Screening crystals that contain hafnium for a target elastic constant C13

Which of these 8 crystals that contain hafnium has an elastic constant C13 of 101.41 GPa, within 4.00 GPa? We calculate the elastic constant C13 one candidate at a time, using PET-OMAD-S in UPET.

Earlier calculations give the formation energy of each candidate:

\begin{tabular}{lr}
\hline
candidate & formation energy (eV/atom) \\
\hline
Hf2SN2 (P6\_3/mmc) & -1.903 \\
Zr3Hf3WN7 (I4mm) & -1.659 \\
Zr3Hf3Al6C10 (P-3m1) & -0.613 \\
Zr3Hf4N7 (R-3m) & -1.964 \\
HfTaCN (P4/mmm) & -1.276 \\
CaLa2Hf (P-3m1) & 0.205 \\
HfTi2C2N (P-3m1) & -1.295 \\
Hf3Bi2S3 (P-62m) & -0.879 \\
\hline
\end{tabular}

Guide for the choice: among crystals that contain hafnium, a higher formation energy has mostly come with a lower elastic constant C13 in earlier results. The first run is on HfTi2C2N. It gives 140.90 GPa. Above target. Next candidate: Hf3Bi2S3, whose formation energy is higher at -0.879 eV/atom. Result: 46.45 GPa. Linear estimate from the last two results: formation energy near -1.121 eV/atom. Closest remaining candidate: HfTaCN, at -1.276 eV/atom. Result: 101.82 GPa. That matches the target of 101.41 GPa. This is the crystal sought.